The task: find the pressure at which Zr3NbO8 (P-4m2) has a lattice parameter a of 3.565 Å, give or take 0.001 Å. Each trial is a PBEsol calculation run in Quantum ESPRESSO. Only the settings 0, 1.5, 3 and 4.5 GPa are open to us, so we work with these.

As a starting point we take 0 GPa, which gives 3.572 Å. So far the result is too high. Here it helps that pressure usually shortens the lattice parameters. Following that, we move to 1.5 GPa, which gives 3.565 Å. That is close enough to the target of 3.565 Å, and we can stop.